Among 8 crystals of space group Imm2, I looked for one with a band gap of 0.50 eV to within 0.06 eV. The calculations were done with PBE+D3(BJ) in Quantum ESPRESSO, one candidate at a time. The crystal structures were relaxed beforehand with a different method, PBEsol. We already know the mean atomic mass of all the candidates. They are listed here:

| candidate | mean atomic mass (u) |
|---|---|
| MgZn3O4 | 35.56 |
| Al3AsP2 | 36.30 |
| In3As2N | 84.72 |
| AlGa4In2P7 | 53.74 |
| GaIn4P5 | 68.39 |
| Cd3Se2S | 87.87 |
| In5P3N2 | 69.50 |
| Zn3SnO4 | 47.36 |

Among crystals of space group Imm2, a higher mean atomic mass has mostly gone with a smaller band gap in earlier results. That helped decide which candidate to try.

First came In5P3N2. Its band gap came out at 0.00 eV. Too low, so the search moved to a lower mean atomic mass. The next candidate, AlGa4In2P7 with 53.74 u, gave 1.37 eV. Drawing a straight line through the last two results, the target should lie near a mean atomic mass of 63.75 u. The closest remaining candidate is GaIn4P5 (68.39 u), which gave 0.77 eV. The short version is that the search found nothing. Its guiding rule and the values we have so far point to a mean atomic mass between 68.39 u and 69.50 u for the crystal we are after. Among the candidates still untried, none has a value in that interval. Of everything we computed, GaIn4P5 was nearest, at 0.77 eV.